Using mBJ in VASP, candidates from 11 crystals that contain selenium are calculated in turn to find a band gap of 2.97 eV, within 0.20 eV. Structures were relaxed beforehand with PBEsol.

For guidance, the known mean atomic mass of all candidates:

```
candidate,structure,mean atomic mass (u)
MgCdCu4Si2Se8,Pm,67.43
Na4Mg2SeS3,Fmm2,31.57
MgCu2SnSe4,I-42m,73.25
HgAl2Se4,I-4,81.49
Ga2CuAgSe4,I-4,78.34
Cu2ZnSnSe4,I-42m,78.38
CdPb3Te2Se2,R3m,143.39
Sc2Sb2Te5Se,Cm,105.04
MgZnSe2,P3m1,61.91
Mg4TeSe2S,Pmm2,51.85
Na8Se3S,Pm-3m,37.74
```

Guide for the choice: in earlier results for crystals that contain selenium, mean atomic mass and band gap mostly move in opposite directions, a higher mean atomic mass with a smaller band gap. First candidate: MgCdCu4Si2Se8, with a band gap of 1.39 eV. Since the value is too low, Na8Se3S is tried next for its lower mean atomic mass of 37.74 u. It gives 4.35 eV. A straight line through the last two results puts the target at a mean atomic mass of about 51.58 u. Of those left, Mg4TeSe2S comes nearest (51.85 u) and gives 2.98 eV. Close enough to 2.97 eV, so this crystal is the one looked for.